The aim is to find the biaxial strain in its plane at which the film height of GeBi2Te4 (single layer) equals 10.94 Å to within 0.03 Å. I use LDA calculations carried out with CP2K 2026.2. Only the settings 0, +1.5, +3 and +6 % could be computed, so the answer has to be chosen from among them.

I start at 0 % and obtain 11.10 Å. I began at an extreme of the setting range and obtained a value above the target. That left settings on one side only, and I continued with +3 %, which yielded 10.80 Å.

Following a straight line through the last two runs, the target should lie near +1.6 %. The nearest available setting, +1.5 %, gives 10.95 Å. With 10.95 Å at +1.5 %, the target of 10.94 Å is reached after three runs.